# Finding a crystal with the required maximum zone-centre phonon frequency without LO shift among crystals that contain selenium

We seek, among 14 crystals that contain selenium, one with a maximum zone-centre phonon frequency without LO shift of 426.1 cm⁻¹ (tolerance 6.0 cm⁻¹). Candidates are calculated one by one with PET-MAD-S 1.6+D3(BJ) in UPET 0.3.1. Earlier calculations give the mean nearest-neighbour distance of each candidate, listed below.

| candidate | structure | mean nearest-neighbour distance (Å) |
|---|---|---|
| W3MoTe4Se4 | Pmm2 | 2.58 |
| Hg5PbSe3S3 | Cm | 2.59 |
| Zn5Hg2Te6Se | Imm2 | 2.61 |
| In4Se3S | Cm | 2.60 |
| GaSe | P6_3/mmc | 2.45 |
| AlBiTeSe2 | R3m | 2.76 |
| Ge2Sn2Se7S | Cm | 2.58 |
| W2MoSeS5 | Cm | 2.42 |
| In4TeSe2S | P3m1 | 2.67 |
| W3MoSe2S6 | Imm2 | 2.42 |
| Ga4TeSe2S | P3m1 | 2.46 |
| Ga8Te2Se3S3 | P3m1 | 2.44 |
| Mo2TeSe2S | P2_1/m | 2.49 |
| Mo4Te3Se5 | P3m1 | 2.58 |

Earlier results suggest that, for crystals that contain selenium, a larger mean nearest-neighbour distance usually comes with a lower maximum zone-centre phonon frequency without LO shift, so we choose accordingly.

We begin with GaSe, which gives 303.8 cm⁻¹.

The result is too low, so a crystal with a smaller mean nearest-neighbour distance comes next: W3MoSe2S6, with a mean nearest-neighbour distance of 2.42 Å. It gives 428.9 cm⁻¹.

This is the crystal we were looking for, so the search ends here.